## Finding a crystal with the wanted ionisation energy among films with (11-20) faces that contain germanium

I looked for a crystal among 16 films with (11-20) faces that contain germanium with an ionisation energy of 5.3 eV, give or take 0.1 eV. Each candidate was calculated in turn with LDA in SIESTA 5.4.2. Before these calculations, the structures had been relaxed with PBEsol. From earlier calculations I have the band gap for every candidate:

\begin{tabular}{lrrr}
\hline
candidate & crystal structure & film & band gap (eV) \\
\hline
GeSnSeS(11-20) & R3m & 8.0 Å & 0.77 \\
AuGe2SbTe5(11-20) & P3m1 & 4.2 Å & 0.38 \\
Si2Ge3Sn(11-20) & P3m1 & 6.1 Å, H-capped & 1.41 \\
Si2Ge(11-20) & P-3m1 & 3.9 Å, H-capped & 2.03 \\
LiGaGe(11-20) & P6\_3mc & 4.2 Å & 0.21 \\
GeSe(11-20) & R3m & 9.8 Å & 0.59 \\
Si3Ge2C(11-20) & P3m1 & 3.6 Å & 0.53 \\
Ge3Sn(11-20) & R3m & 4.2 Å, H-capped & 1.66 \\
Si3Ge2Sn(11-20) & P3m1 & 8.1 Å, H-capped & 1.18 \\
GeSn(11-20) & R-3m & 8.6 Å, H-capped & 0.45 \\
GeSnTeSe(11-20) & R3m & 6.3 Å & 0.44 \\
Si3Ge(11-20) & P3m1 & 5.8 Å, H-capped & 2.10 \\
Ge(11-20) & P6\_3/mmc & 6.0 Å, H-capped & 1.99 \\
MgGeO3(11-20) & R-3 & 5.0 Å & 2.57 \\
SiGe(11-20) & wurtzite & 7.8 Å, H-capped & 1.66 \\
ZnGeAsP(11-20) & R3m & 3.9 Å & 1.14 \\
\hline
\end{tabular}

The choice follows a trend seen earlier among films with (11-20) faces that contain germanium, where a larger band gap mostly goes with a higher ionisation energy.

First candidate: Si3Ge2C(11-20), with 5.0 eV. To bring the value up I chose GeSnSeS(11-20), with a larger band gap (0.77 eV). It gives 4.9 eV. GeSnSeS(11-20) broke the rule of thumb, moving away from the target, so band gap is only a rough guide. The search continued. To bring the value up I chose Si3Ge2Sn(11-20), with a larger band gap (1.18 eV). It gives 4.7 eV. Si3Ge2Sn(11-20) did not follow the rule of thumb and moved away from the target, so band gap alone does not decide it. The search goes on. To bring the value up I chose Ge3Sn(11-20), with a larger band gap (1.66 eV). It gives 5.0 eV. The linear estimate from the last two points gives a band gap of about 2.14 eV. Of the remaining crystals, Si3Ge(11-20) comes closest at 2.10 eV, with 5.2 eV. This is the crystal I was looking for, so the search ends here.